At which biaxial strain in the (001) plane does the minimum direct gap of Si2N2O (Cmc2_1) come to 5.60 eV, within 0.02 eV? This was determined from r2SCAN calculations in the unnamed plane-wave code. Calculations can be carried out at -2.4, -1.6, -0.8 and 0 % only.

At -2.4 %, a value of 6.03 eV is obtained. -0.8 % was taken next, giving 5.74 eV. This follows because the first run, made at an extreme setting, was too high, so only settings on one side were left. A linear estimate from the last two runs puts the target at about -0.03 %. The closest setting available, 0 %, was used and gives 5.61 eV. The target of 5.60 eV is thus met within tolerance, and the search stops here.

All runs described above are listed below in the order in which they were carried out.

| strain (%) | minimum direct gap (eV) |
|---|---|
| -2.4 | 6.03 |
| -0.8 | 5.74 |
| 0 | 5.61 |